This section searches for the pressure that gives FeCo (CsCl type) a lattice parameter a of 2.774 Å, within 0.003 Å, using r2SCAN in VASP. The workflow can run calculations only at 0, 5, 10 and 15 GPa.

At 5 GPa, the first calculation gives 2.813 Å.

The next run uses 15 GPa. It was chosen because the value so far is too high and because pressure usually shortens the lattice parameters. The result is 2.775 Å.

This meets the target within the tolerance, and the search is complete after two runs.